# Finding the share of Ag replaced by In that gives Ag (hcp) a chosen volume per atom

For Ag (hcp), we look for the share of Ag replaced by In that gives a volume per atom of 17.64 Å³, to within 0.50 Å³. Each run is a PET-OMat-S calculation in UPET. Only the settings 0, 37.5, 50, 87.5 and 100 % are open to calculation, and no values in between can be tried.

We begin at 50 % and obtain 21.21 Å³.

This is too high, and a single run does not tell us which way to go. A second run at 0 % gives 17.85 Å³.

This result lies within the tolerance, which completes the search.